The search concerns SrRu2O6 (P-31m): which biaxial strain in the (10-10) plane gives an in-plane stress of 1.0 GPa, within 0.2 GPa? It is carried out with GAM in VASP. Runs are restricted to the settings -1.6, -0.8, +0.8 and +1.6 %.

The first run is made at +1.6 %. Result: 1.9 GPa.

So far the result is too high. It is known that more stretching needs more tensile stress. The next setting was therefore +0.8 %, which gave 1.0 GPa.

This is close enough to the target. The search was completed in two runs.